**Matching a target formation energy among crystals of space group Fm-3m**

The search looked for a formation energy of -2.113 eV/atom, within 0.100 eV/atom, among 15 crystals of space group Fm-3m. Each candidate was calculated in turn in VASP 6.6.1 at the PBE level. The following table lists the mean nearest-neighbour distance of every candidate, as obtained in earlier calculations.

```
candidate   mean nearest-neighbour distance (Å)
CrW3                                     2.6980
Nb3Fe                                    2.7475
Ba2ZrNbO6                                2.2345
Cs2AlCuCl6                               2.6537
K2SnBr6                                  2.9101
GaGe3                                    2.9226
Sr2MnFeO6                                2.0878
AuPt7                                    2.8200
TaPb2SbO6                                2.2227
Ba2TiMoO6                                2.1906
Ba2InReO6                                2.2002
Sr2ZrFeO6                                2.0957
Ni3Ag                                    2.5421
BaWF6                                    2.0633
ZrTiPb2O6                                2.1697
```

Earlier results for crystals of space group Fm-3m showed that those with a larger mean nearest-neighbour distance mostly had a higher formation energy, and this guided the choice of candidates.

The calculation for Nb3Fe, the starting candidate, gave 0.006 eV/atom. A candidate with a smaller mean nearest-neighbour distance was needed because the result was too high. Ba2InReO6, with 2.2002 Å, gave -2.104 eV/atom. With this result the crystal sought was found, and no further candidates were calculated.